Selection of crystals that contain indium by band gap

Starting from 14 crystals that contain indium, candidates were calculated one by one with PBEsol in SIESTA to find one with a band gap of 1.65 eV, within 0.09 eV. Relaxed structures were taken from prior r2SCAN calculations.

The following table lists the mean atomic mass of each candidate, which was known before any calculation.

| candidate | structure | mean atomic mass (u) |
|---|---|---|
| NbIn2SbO8 | Cm | 48 |
| Ga6InN7 | R3m | 45 |
| InAgSnO4 | Pmc2_1 | 58 |
| Sc4InN5 | I4/m | 36 |
| ScAlIn2O6 | P-6m2 | 40 |
| Y4InN5 | R-3m | 54 |
| ScInO3 | Pna2_1 | 42 |
| Sc2AlIn3N6 | Pm | 45 |
| Ga2InBAs4 | Pm | 71 |
| AlIn7AsP7 | Pm | 70 |
| Sc2InN3 | P-3m1 | 41 |
| Ga2InAsN2 | P3m1 | 60 |
| In2O3 | Ia-3 | 56 |
| YSc2InN4 | Cmmm | 44 |

The choice of the next candidate was guided by earlier results for crystals that contain indium: in these, a higher mean atomic mass was mostly found together with a smaller band gap.

The first candidate was In2O3, with a band gap of 0.99 eV. Being too low, this pointed to a crystal with a lower mean atomic mass. The choice was NbIn2SbO8, with 48 u, and it gave 1.65 eV. The search ended here, since this crystal was the one being looked for.